The question addressed here is which of 11 crystals that contain carbon has a mean nearest-neighbour distance of 1.984 Å, within 0.020 Å. The mean nearest-neighbour distance is calculated for one candidate at a time with PBE in VASP.

The table below gives the mean atomic mass, known in advance, for every candidate.

| candidate | mean atomic mass (u) |
|---|---|
| CrMoC2 (R-3m) | 43 |
| Ti4Ge3C (Pm) | 53 |
| NbSi7C8 (R3m) | 24 |
| Si4SnC5 (Cm) | 29 |
| Hf2Nb2C3 (I4/mmm) | 83 |
| KCdCO3F (P-6m2) | 33 |
| Hf2TiCN2 (P3m1) | 74 |
| ZrHf2BC2 (P3m1) | 81 |
| Ta3Nb3C5N (C2) | 75 |
| Si4GeSnC4 (Imm2) | 35 |
| Sn3CO8 (P3m1) | 41 |

In crystals that contain carbon, a higher mean atomic mass has usually been associated with a larger mean nearest-neighbour distance. This observation, limited to crystals that contain carbon, guides the order in which candidates are examined.

The search begins with NbSi7C8, for which the calculation gives 1.911 Å.

Because this value is below the target, the next calculation concerns Si4SnC5, whose mean atomic mass is higher, at 29 u. It returns 1.915 Å.

As the result is too low, Si4GeSnC4 is chosen next, its mean atomic mass of 35 u being higher. It produces 1.991 Å.

Accordingly, this is the crystal sought, and no further candidates need to be examined.